Search over biaxial strain in the (001) plane for a specified maximum atomic spin moment of CrCuF4 (Cmmm)

The task is to find the biaxial strain in the (001) plane at which the maximum atomic spin moment of CrCuF4 (Cmmm) reaches 2.826 μB, to within 0.004 μB. Calculations with PBE in GPAW are used to answer it. For this study, calculations are possible at -2.4, -1.2, 0, +1.2 and +2.4 % and at no other setting.

Starting at 0 %, the value obtained is 2.864 μB.
The value is above the target. With only one point the direction is unknown, so we tried −2.4 %, which gives 2.911 μB.
The last two runs, joined by a straight line, point to about +1.9 %. The run at +2.4 %, the nearest available, gives 2.829 μB.
That is close enough to the target, and the search stops at this point.